### Locating the share of Sn replaced by Zr at which SnO2 (rutile) attains a given lattice parameter c

This section reports on a search for the share of Sn replaced by Zr at which SnO2 (rutile) attains a lattice parameter c of 3.1875 Å, with a tolerance of 0.0040 Å. All runs use rigid-ion Morse in LAMMPS. Runs are possible at 0, 25, 50, 75 and 100 % and at no other settings.

The initial run was made at 100 % and produced 3.2459 Å. The first run used the setting at one end of the range, and its value came out too high. That leaves only the settings on one side, so 50 % is tried next. It gives 3.2074 Å.

On a straight-line estimate through the last two results, the target lies at about 24 %. The next run was therefore made at 25 %, the nearest possible setting, and gave 3.1889 Å. This value agrees with the target of 3.1875 Å within the tolerance, and the search ends here.